Using VASP 6.6.1 and AM05, we sought the pressure at which the volume per atom of ZrSnPb2O6 (Fm-3m) comes to 13.44 Å³, with a tolerance of 0.03 Å³. We can run at 0, 2.5, 5 and 7.5 GPa and at no other setting.

At 7.5 GPa, the starting value is 13.28 Å³. 5 GPa is run next, because the value is too low and pressure lowers the volume per atom. It gives 13.45 Å³. The result is within tolerance, which ends the search after two runs. By interpolation, the value 13.44 Å³ itself lies at about 5.15 GPa.